At which biaxial strain in the (0001) plane does the volume per atom of Mg2Cu3Au (R-3m) reach 16.377 Å³ within 0.020 Å³? Determined by calculations with EAM in LAMMPS 22 Jul 2025. Calculations can be run at -0.75, 0, +0.75 and +1.5 % and at no other settings.

Starting at +0.75 %, the result is 16.243 Å³. Current value: too low. Because stretching a crystal usually gives it more volume, the search moves to +1.5 % and obtains 16.375 Å³. The search is complete after two runs, as this result lies within tolerance.